The problem is to find the strain along [0001] under uniaxial stress at which the density of MnFeNi (P3m1) reaches 8.90 g/cm³, within 0.01 g/cm³. Calculations with PET-OMat-S in UPET are used to answer it. The search is restricted to the settings at which runs can be performed, namely -2.25, -1.5, -0.75 and 0 %.

The first run, at 0 %, gives 8.77 g/cm³. Because stretching a crystal usually lowers its density, a result that is too low tells us on which side of the current setting to look. The next run uses −0.75 % and yields 8.82 g/cm³. Drawing a straight line through the two most recent points, we expect the target at roughly −1.95 %. The closest setting we can use is −2.25 %. It gives 8.92 g/cm³. The runs at −2.25 % and −0.75 % bracket the target. A calculation at −1.5 %, between these two, gives 8.87 g/cm³. The settings −2.25 % and −1.5 % are neighbours, and their results bracket the target of 8.90 g/cm³. Neither result, however, lies within the tolerance. The closer of the two is −2.25 %, with 8.92 g/cm³. A straight line between the two results reaches the target at about −1.95 %.